# Identification of a crystal with a specified surface energy among films with (11-20) faces

The objective was a surface energy of 1.070 J/m², within 0.040 J/m², from one of 11 films with (11-20) faces. Candidates were calculated one after another in SevenNet 0.13.0 with SevenNet-l3i5. Earlier calculations had given the following values of mean nearest-neighbour distance for the candidates.

\begin{tabular}{lrrr}
\hline
candidate & crystal structure & film & mean nearest-neighbour distance (Å) \\
\hline
Al2CO(11-20) & R3m & 6.5 Å & 1.8654 \\
LiGaTe2(11-20) & R3m & 6.6 Å & 2.6047 \\
MnTe(11-20) & NiAs type & 4.2 Å & 2.8027 \\
K2Ba3Sr3(11-20) & R3m & 10.6 Å & 4.0703 \\
GaAlAs2(11-20) & R3m & 4.0 Å & 2.4264 \\
CoAgAs2(11-20) & P-3m1 & 3.8 Å & 2.3889 \\
ZnGeN2(11-20) & P3m1 & 6.4 Å & 1.8608 \\
Al2AsP(11-20) & R3m & 9.9 Å & 2.3809 \\
In5As4P(11-20) & R3m & 6.4 Å & 2.6458 \\
LaYO3(11-20) & P3m1 & 5.7 Å & 2.2220 \\
Zn2Cd2Te3Se(11-20) & R3m & 4.4 Å & 2.6096 \\
\hline
\end{tabular}

The choice was guided by earlier results for films with (11-20) faces, among which a larger mean nearest-neighbour distance mostly went with a lower surface energy. A first calculation for Al2AsP(11-20) returned 0.758 J/m². To bring the value up, a smaller mean nearest-neighbour distance was needed. Al2CO(11-20), at 1.8654 Å, was calculated and returned 1.347 J/m². A straight-line estimate through the two latest results pointed to a mean nearest-neighbour distance near 2.1078 Å. Among the candidates left, LaYO3(11-20) (2.2220 Å) was closest. Its result was 1.075 J/m². This crystal matched the requirement, and the search ended after three runs.